At which biaxial strain in the (0001) plane the density of LaYBr3Cl3 (P-6) comes to 4.24 g/cm³, within 0.01 g/cm³, is settled here by calculations with PET-MAD-S 1.6 in UPET. Within this work, runs are possible at 0, +0.75, +1.5 and +2.25 % and at no other settings.

First, +0.75 % is tried, giving 4.31 g/cm³. It is known that stretching a crystal usually lowers its density. With the present value too high, the next run therefore uses +2.25 %, which yields 4.24 g/cm³. Since this result is close enough to the target of 4.24 g/cm³, the search ends.